Calculations with AM05 in SIESTA are used to find the thickness of a film with (111) faces for which Fe (bcc) attains a maximum atomic spin moment of 2.91 μB, to within 0.01 μB. Prior to these calculations, the structures were relaxed with PBEsol. The settings considered here are restricted to 4, 5.6, 7.2 and 8.9 Å.

The first run, at 4 Å, yields 3.00 μB. Since the result at the outermost setting already exceeded the target, only settings on one side were left. The calculation was then repeated with 5.6 Å, which gave 2.98 μB.

The change was in the correct direction but insufficient. A run further on, at 7.2 Å, yields 2.93 μB. The previous step fell short in the right direction. The next run is therefore made at 8.9 Å, giving 2.91 μB. The result is therefore sufficiently close to the target of 2.91 μB, and no further runs were needed.

All runs described above are listed in the table below in the order in which they were performed.

```
thickness (Å),max. spin moment of an atom (μB)
4,3.00
5.6,2.98
7.2,2.93
8.9,2.91
```